Crystals that contain zirconium selected by their effective electron mass

The aim is to find, among 10 crystals that contain zirconium, a crystal with an effective electron mass of 0.115 mₑ, allowing 0.020 mₑ. Calculations with PBEsol in VASP are done for one candidate after another. For each candidate, the table below lists the band gap obtained in earlier calculations.

```
candidate,band gap (eV)
ZrHfPb2O6 (I4/m),2.074
ZrPbSeO2 (P4/mmm),0.903
ZrHfO4 (Pnc2),4.425
Zr3Sn3N8 (Imm2),1.005
PbZrO3 (Cmcm),2.012
PbZrO3 (P4mm),2.118
ZrHf3O8 (Amm2),4.349
BaSrZrTiO6 (Pmmm),2.272
ZrSi3O8 (P-4m2),4.749
ZrTiCd2O6 (R3),2.201
```

The choice of candidates is guided by earlier results for crystals that contain zirconium, in which a larger band gap usually came with a larger effective electron mass. The first candidate is Zr3Sn3N8, and its effective electron mass comes out as 0.234 mₑ. As the value is too high, the next candidate should have a smaller band gap. For ZrPbSeO2, with 0.903 eV, the calculation gives 0.129 mₑ. With 0.129 mₑ, ZrPbSeO2 meets the target of 0.115 mₑ, and the search ends after two runs.